Problem: at which share of As replaced by Bi does the bulk modulus of NiAsP (Pca2_1) reach 107 GPa, within 1 GPa? Calculations with PET-OMat-S in UPET 0.3.1 answer this. Runs can be done only at 25, 50, 75 and 100 %.

A first calculation at 25 % yields 114 GPa. Result of the first run: too high, at an extreme setting. That leaves the settings on one side only. Next: 50 %, which gives 106 GPa. The search therefore ends here, after two runs, with a result close enough to 107 GPa. By interpolation, the setting for exactly 107 GPa is about 46.9 %.